The aim is a maximum atomic spin moment of 3.361 μB (tolerance 0.006 μB) for MnFeNiPt (Pmmm), to be reached by varying the strain along [100] under uniaxial stress. Calculations use PBE in FLEUR. No setting other than -3, -1.5, 0, +1.5 and +3 % can be sampled.

We start at 0 % and obtain 3.328 μB. With the result below the target and only one point available, a run at +1.5 % tests the direction. It returns 3.298 μB. Drawing a straight line through the last two results points to about -1.7 %. The run at -1.5 %, closest to this, gives 3.363 μB. This lies within the tolerance, and the search ends after three runs.